### Tuning the band gap of MoTeSe (P-6m2) by strain along [1-100] under uniaxial stress

I need the strain along [1-100] under uniaxial stress at which MoTeSe (P-6m2) has a band gap of 0.48 eV, with a tolerance of 0.01 eV. To find it I ran r2SCAN calculations in VASP at several settings. All structures used here had already been relaxed with PBE+D3(BJ). I can run the calculation at 0, +0.75, +1.5 and +2.25 % and at no other setting.

The first run, at 0 %, gives 0.69 eV. The first run was at the end of the setting range, and its value was too high. With only one direction left, I moved to +0.75 %, which gave 0.61 eV.

A straight line through the last two runs reaches the target at about +1.97 %. The nearest available setting is +2.25 %, which gives 0.45 eV. The target lies between the results at +0.75 % and +2.25 %, so I ran +1.5 % next. It gives 0.52 eV. No setting meets the target. The target of 0.48 eV lies between the results for +1.5 % and +2.25 %, which are neighbours, but neither is within tolerance. The closest is +2.25 % with 0.45 eV. A straight line between the two results reaches 0.48 eV at about +1.93 %.